# Screening crystals of two elements by their electronic permittivity

The task is to find, among 10 crystals of two elements, a crystal with an electronic permittivity of 3.26, give or take 0.10. Calculations with LDA, carried out in the unnamed code, are made for one candidate after another. Before the search begins, it helps to recall the band gap of each candidate, which earlier calculations have already provided. These values are given in the following table.

| candidate | band gap (eV) |
|---|---|
| SnO2 (P3_121) | 1.522 |
| SiO2 (P3_121) | 5.827 |
| AlN (wurtzite) | 4.417 |
| SnS2 (I-42d) | 1.420 |
| HfO2 (P4_2/nmc) | 4.484 |
| CeO2 (I4_1/amd) | 1.766 |
| AlN (zinc blende) | 3.252 |
| GeO2 (P3_121) | 3.497 |
| BaCl2 (Pnma) | 4.643 |
| Mg2C3 (Pnnm) | 1.572 |

Earlier results for crystals of two elements show that those with a larger band gap mostly have a lower electronic permittivity. This trend guides the choice of which candidate to try next.

Taking SnO2 first, we obtain 4.32. Being above the target, the result points toward a larger band gap, so we calculate GeO2 (3.497 eV) and find 3.24. This is within the tolerance around the target of 3.26, so the crystal sought has been found.